For MgZn5O6 (Cm), the volume per atom depends on biaxial strain in the (001) plane. Which value gives 12.034 Å³, within 0.010 Å³? MACE-MPA-0+D3(BJ) calculations in MACE 0.3.16 decide. The choice of settings is fixed. Calculations can be done at -2.25, -1.5, -0.75 and 0 %, and at no other values.

We start at -1.5 %. The result is 11.953 Å³.

We know that stretching a crystal usually gives it more volume. The current value is too low. This points to 0 % as the next setting. The result is 12.102 Å³.

Next comes a linear estimate. The last two runs point to about -0.68 %. At -0.75 %, the closest setting, the result is 12.029 Å³.

At -0.75 %, the result of 12.029 Å³ meets the target. In total, three runs were made.